Target: a density of states near the Fermi level of 0.691 states/eV per atom for TiWSi2 (Pmn2_1), within 0.009 states/eV per atom. Setting: biaxial strain in the (010) plane. Method: LDA in SIESTA. Runs can be done only at -3.6, -2.4, -1.2 and 0 %, and at no other settings.

The first run, at 0 %, gives 0.503 states/eV per atom. Run one used an extreme setting, and its value was too low. That leaves settings on one side only, and −1.2 % comes next, giving 0.551 states/eV per atom. Right direction, but still short of the target. The next run is further along, at −3.6 %, and gives 0.688 states/eV per atom. Close enough to 0.691 states/eV per atom, so no further runs are needed.